Task: find which of 12 films with (110) faces that contain carbon has a surface energy of 1.560 J/m², within 0.060 J/m². The surface energy is calculated for one candidate at a time, with PBE in GPAW 26.7.0.

The candidates and their mean nearest-neighbour distance, as found in earlier calculations, are as follows.

| candidate | crystal structure | film | mean nearest-neighbour distance (Å) |
|---|---|---|---|
| LaC2(110) | I4/mmm | 11.2 Å | 1.74 |
| HfTaNbC3(110) | I4mm | 4.5 Å | 2.18 |
| V2CN(110) | P4/mmm | 6.2 Å | 2.00 |
| NbC(110) | zinc blende | 8.6 Å | 2.04 |
| TiC(110) | zinc blende | 6.7 Å | 1.98 |
| Ta3NbC4(110) | P4/mmm | 11.2 Å | 2.18 |
| HfNbCN(110) | P4/mmm | 9.0 Å | 2.17 |
| NaC(110) | I4_1/acd | 4.8 Å | 1.88 |
| TaC(110) | rock salt | 9.5 Å | 2.17 |
| SrC2(110) | I4/mmm | 11.6 Å | 1.77 |
| ZrTiC2(110) | P4/mmm | 6.8 Å | 2.20 |
| Si4C(110) | C2/m | 9.5 Å | 2.12 |

The choice follows a trend seen in earlier results. For films with (110) faces that contain carbon, those with a larger mean nearest-neighbour distance mostly have a higher surface energy.

We start with Si4C(110). Result: 1.006 J/m².

Too low. Next is a crystal with a larger mean nearest-neighbour distance: ZrTiC2(110), at 2.20 Å. It gives 1.523 J/m².

The target was 1.560 J/m². This crystal meets it, so the search stops.